# Which of the films with (10-11) faces has the required ionisation energy

Given 12 films with (10-11) faces, we look for one whose ionisation energy equals 4.5 eV within 0.1 eV, calculating candidates one by one with r2SCAN in VASP. These calculations start from structures relaxed with PBEsol.

Earlier calculations give the following values of band gap for the candidates.

| candidate | crystal structure | film | band gap (eV) |
|---|---|---|---|
| Li2ZrN2(10-11) | P-3m1 | 10.0 Å | 1.563 |
| TeS2(10-11) | – | 10 Å, S at the surface | 0.456 |
| TiO2(10-11) | P3_121 | 7.8 Å | 3.837 |
| Si(10-11) | P6_3/mmc | 10.3 Å, H-capped | 1.051 |
| Ge(10-11) | P6_3/mmc | 10.7 Å, H-capped | 0.916 |
| SrAl2Si2(10-11) | P-3m1 | 6.5 Å | 0.200 |
| TeSe2(10-11) | – | 10 Å, Se at the surface | 0.342 |
| La2O3(10-11) | P-3m1 | 11.8 Å | 1.298 |
| B6As(10-11) | R-3m | 9.7 Å | 0.317 |
| MgGeO3(10-11) | R-3 | 8.2 Å | 2.897 |
| TiZnO3(10-11) | R-3 | 8.4 Å | 3.143 |
| GaInO3(10-11) | R-3 | 8.6 Å | 1.744 |

In earlier results for films with (10-11) faces, crystals with a larger band gap mostly have a higher ionisation energy. This rule, which applies to films with (10-11) faces, directs the search.

For Si(10-11), the first candidate, the calculation gives 4.8 eV. This result is too high. A crystal with a smaller band gap is tried next. That is Ge(10-11), with a band gap of 0.916 eV. It gives 4.5 eV. The condition is satisfied, and the search is complete after two runs.